Picking a crystal by elastic constant C11 from among crystals with the rock-salt structure

Which of these 8 crystals with the rock-salt structure has an elastic constant C11 of 168.3 GPa? We accept anything within 10.0 GPa and check candidates one by one with revTPSS calculations in VASP. We start from what earlier calculations tell us about the volume per atom of each candidate:

```
candidate  volume per atom (Å³)
ScBi                       26.6
InN                        12.8
HfN                        11.5
YAs                        24.3
RbF                        23.0
PbSe                       29.0
PbTe                       34.2
ScN                        11.5
```

Among crystals with the rock-salt structure, earlier results show that a larger volume per atom mostly comes with a lower elastic constant C11. This guides which candidate we try next.

We begin with PbSe. The calculation gives 135.4 GPa.

This is below the target. The next crystal is ScBi, whose volume per atom of 26.6 Å³ is smaller. It gives 153.1 GPa.

A straight line through the last two results puts the target at a volume per atom of about 24.5 Å³. Of the crystals left, YAs comes closest with 24.3 Å³, and it gives 195.8 GPa.

Here is where the search stops. The rule that guided us, together with everything computed so far, puts the volume per atom we need somewhere between 24.3 Å³ and 26.6 Å³, and none of the remaining candidates lies in that range. The nearest result came from ScBi, with 153.1 GPa, compared with the target of 168.3 GPa.